A crystal with a minimum direct gap of 0.976 eV (tolerance 0.090 eV) is sought among 12 crystals that contain bismuth. Each candidate is calculated in turn, using PBE in the unnamed code.

For every candidate the mean atomic mass is known beforehand. It is given below.

\begin{tabular}{lr}
\hline
candidate & mean atomic mass (u) \\
\hline
K4ZnBiAs (R3m) & 72.2 \\
BiSbSe3 (Pnma) & 113.5 \\
KZr2BiO6 (C2/m) & 52.7 \\
Li2NbBiO6 (R-3) & 41.2 \\
ScBiO3 (R3m) & 60.4 \\
KBiO2 (C2/c) & 70.0 \\
AuBiS2 (P-6m2) & 117.5 \\
KSn2BiO6 (C2/m) & 58.1 \\
InBiTeS2 (Imm2) & 103.1 \\
KHf2BiO6 (Fm-3m) & 70.1 \\
ScBiO3 (R3c) & 60.4 \\
Cs4TaBiCl12 (R-3m) & 74.8 \\
\hline
\end{tabular}

In earlier results for crystals that contain bismuth, the minimum direct gap is mostly smaller where the mean atomic mass is higher. This was taken as a guide for the search among crystals that contain bismuth.

1. For Li2NbBiO6, taken first, the minimum direct gap is found to be 1.559 eV.
2. The value exceeds the target. A higher mean atomic mass is chosen, that of KSn2BiO6 (58.1 u), giving 1.968 eV.
3. The result for KSn2BiO6 moved away from the target, against the rule of thumb. The mean atomic mass is therefore not all that counts. The search is continued. Since the result is too high, K4ZnBiAs follows, its mean atomic mass being higher at 72.2 u. It gives 0.525 eV.
4. A straight line through the last two results puts the target at a mean atomic mass of about 67.8 u. Of those left, KBiO2 comes nearest (70.0 u) and gives 1.898 eV.
5. To bring the value down, KHf2BiO6 is calculated (mean atomic mass 70.1 u, higher): 0.941 eV.

This matches the target within the tolerance, and the search ends with this crystal.